Using vdW-DF-cx in SIESTA, we work through 9 crystals of the Cu3Au type, one at a time, in search of a maximum zone-centre phonon frequency without LO shift of 144.27 cm⁻¹ within 4.00 cm⁻¹.

We start from the known mean atomic mass of the candidates, listed below.

| candidate | mean atomic mass (u) |
|---|---|
| YIn3 | 108.34 |
| MgIn3 | 92.19 |
| LaIn3 | 120.84 |
| NaPb3 | 161.15 |
| YPb3 | 177.63 |
| Cu3Pt | 96.43 |
| Ni3Pt | 92.79 |
| LuIn3 | 129.86 |
| CaPb3 | 165.42 |

Earlier results for crystals of the Cu3Au type show that those with a higher mean atomic mass mostly have a lower maximum zone-centre phonon frequency without LO shift. This guides the choice of candidates. We calculate YPb3 first and obtain 125.11 cm⁻¹. The value falls short of the target, so we move to NaPb3, whose mean atomic mass of 161.15 u is lower. It gives 142.33 cm⁻¹. The result matches the target within the tolerance, which identifies this crystal as the one sought.